The question is at which strain along [100] under uniaxial stress the band gap of Mg3ZnO4 (Cmmm) reaches 2.964 eV, within 0.004 eV. This is answered by calculations with PBE in CP2K. Calculations can be carried out at 0, +0.5, +1 and +1.5 % only.

The first run, at +0.5 %, gives 3.024 eV. Because the value lies above the target and the direction is unknown after one run, a run at +1 % followed. It gives 2.995 eV. A linear estimate from the last two runs puts the target at about +1.53 %. The closest setting available, +1.5 %, was used and gives 2.966 eV. With this, the tolerance is satisfied and the search was stopped.